## Adjusting the strain along [100] under uniaxial stress to reach a target mean nearest-neighbour distance in Mo4Se7S (Pm)

At which strain along [100] under uniaxial stress does the mean nearest-neighbour distance of Mo4Se7S (Pm) reach 2.4980 Å? We allow a tolerance of 0.0004 Å and find the answer with PBE+D3(BJ) calculations in VASP. The settings available to us are limited to -2.4, -1.2, 0, +1.2 and +2.4 %, so the search has to stay within these values.

The first run, at 0 %, gives 2.4949 Å. The value so far is too low. We know that stretching a crystal usually moves its atoms apart, so the next setting should lie on the side this points to. We try +1.2 %, which gives 2.4971 Å. We moved in the right direction, but not far enough. So we go on to +2.4 % and get 2.4981 Å. Because this is within the tolerance, the search is finished after three runs. An interpolation between the runs places exactly 2.4980 Å at roughly +2.28 %.